# Setting the volume per atom of Sn2SeS (P4/mmm) through the strain along [100] under uniaxial stress

The aim is to find the strain along [100] under uniaxial stress at which Sn2SeS (P4/mmm) has a volume per atom of 25.79 Å³, to within 0.01 Å³. Calculations use WC in SIESTA 5.4.2. Runs are possible only at -1.6, -0.8, 0, +0.8 and +1.6 %.

We start at 0 %. The result is 25.71 Å³. The current result is too low. It is known that stretching a crystal usually gives it more volume. This points to +1.6 %, which gives 25.82 Å³.

A straight line through the last two runs reaches the target at about +1.16 %. The nearest available setting is +0.8 %. It gives 25.78 Å³. The result meets the target of 25.79 Å³ within the tolerance. The search ends after three runs.